A crystal with a target ionisation energy from a set of films that contain arsenic

Among 8 films that contain arsenic, we search for one with an ionisation energy of 5.9 eV, within 0.1 eV. Candidates are calculated one at a time with HSE06 in the unnamed code.

Earlier calculations provide the band gaps below for the candidates.

| candidate | crystal structure | film | band gap (eV) |
|---|---|---|---|
| GaAlAs2(110) | I-42d | 10.0 Å | 1.403 |
| BaMg2As2(11-20) | P-3m1 | 6.7 Å | 1.281 |
| SrMg2As2(11-20) | P-3m1 | 13.2 Å | 1.918 |
| Ba2MgAs2(100) | Cmc2_1 | 6.8 Å | 0.569 |
| ZnInAsSe(11-20) | R3m | 4.2 Å | 2.646 |
| In4AsP3(11-20) | P3m1 | 6.3 Å | 1.841 |
| ZnAl4As4Se(11-20) | R3m | 4.0 Å | 2.722 |
| Ag3AsS4(100) | Pmn2_1 | 15.5 Å | 2.170 |

Earlier results for films that contain arsenic show that those with a larger band gap mostly have a higher ionisation energy, which guides the choice. First, SrMg2As2(11-20) is calculated: 4.6 eV. To raise the result, ZnAl4As4Se(11-20) is chosen for its larger band gap of 2.722 eV. It gives 6.1 eV. A straight line through the last two results puts the target at a band gap of about 2.615 eV. Of those left, ZnInAsSe(11-20) comes nearest (2.646 eV) and gives 5.9 eV. The result meets the target of 5.9 eV within tolerance, and the search ends with this crystal after three runs.